# Search among films with (110) faces for a wanted work function

Using GPAW with PBEsol, the work function was computed candidate by candidate to find which of 10 films with (110) faces comes to 4.361 eV within 0.040 eV. For reference, the table below lists the mean nearest-neighbour distance of all candidates, taken from earlier calculations.

| candidate | crystal structure | film | mean nearest-neighbour distance (Å) |
|---|---|---|---|
| FePt(110) | P4/mmm | 3.8 Å | 2.5649 |
| ZnAl2HgPd2(110) | – | 8 Å, Hg at the surface | 2.5308 |
| Al3In2(110) | – | 7 Å, In at the surface | 2.8169 |
| TaAl(110) | P4/mmm | 7.9 Å | 2.7736 |
| FeCo(110) | CsCl type | 4.0 Å | 2.3459 |
| Sn(110) | I4_1/amd | 10.3 Å | 2.9548 |
| Ta2AlGa(110) | Pmmm | 9.3 Å | 2.7553 |
| Fe(110) | bcc | 11.9 Å | 2.4160 |
| Al2CoIr(110) | – | 8 Å, Al at the surface | 2.4845 |
| LiPb(110) | CsCl type | 7.4 Å | 3.0370 |

For films with (110) faces, earlier results indicate that the work function is mostly smaller where the mean nearest-neighbour distance is larger. This relation was used to choose candidates.

For Al3In2(110), the first candidate, the result is 3.982 eV.

Below target. Next is FePt(110), chosen for its smaller mean nearest-neighbour distance (2.5649 Å), with the result 5.106 eV.

Next, Ta2AlGa(110) is chosen, since its mean nearest-neighbour distance of 2.7553 Å lies nearest to 2.7319 Å, where a straight line through the last two results meets the target. It gives 4.819 eV.

The value lies above the target. The search therefore moves to TaAl(110), whose mean nearest-neighbour distance of 2.7736 Å is larger, and obtains 4.187 eV.

Based on the results so far and the rule guiding the search, the sought crystal should have a mean nearest-neighbour distance between 2.7553 Å and 2.7736 Å. None of the untried candidates falls in this interval, so the search ended without a match after four runs. The closest result was that of TaAl(110), at 4.187 eV.